**Search for a specified formation energy in crystals that contain phosphorus**

This section identifies which of 9 crystals that contain phosphorus reaches a formation energy of -0.553 eV/atom to within 0.010 eV/atom. Each candidate is calculated in turn with PET-MAD-S 1.6+D3(BJ) in UPET 0.3.1.

Values of volume per atom for all candidates, known from earlier calculations, are collected in the table below.

<table>
<tr><th>candidate</th><th>volume per atom (Å³)</th></tr>
<tr><td>Al3SbAsP (Cm)</td><td>23.70</td></tr>
<tr><td>In2SbP (R3m)</td><td>29.62</td></tr>
<tr><td>In6SbAsP4 (Cm)</td><td>27.12</td></tr>
<tr><td>Al5InP6 (C222)</td><td>21.01</td></tr>
<tr><td>In5As3P2 (Imm2)</td><td>26.91</td></tr>
<tr><td>Al3GaAs2P2 (Fmm2)</td><td>21.34</td></tr>
<tr><td>Al4SbP3 (Amm2)</td><td>22.28</td></tr>
<tr><td>AlGaIn2P4 (P3m1)</td><td>22.68</td></tr>
<tr><td>Ga5Sb2P3 (R3m)</td><td>23.13</td></tr>
</table>

Among crystals that contain phosphorus, a larger volume per atom mostly goes with a higher formation energy, according to earlier results. The search uses this trend. The first candidate is Al3GaAs2P2, with a calculated formation energy of -0.605 eV/atom. Since the result falls short of the target, the next candidate has a larger volume per atom. This is AlGaIn2P4 (22.68 Å³), which gives -0.449 eV/atom. Linear estimation from the last two results points to a volume per atom of about 21.79 Å³. We take Al4SbP3, whose volume per atom of 22.28 Å³ is the closest available, and obtain -0.518 eV/atom. No untried candidate has a volume per atom in the interval from 21.34 Å³ to 22.28 Å³, which is where the results and the search rule locate the wanted crystal. The search therefore stops here. The nearest result was that of Al4SbP3, -0.518 eV/atom.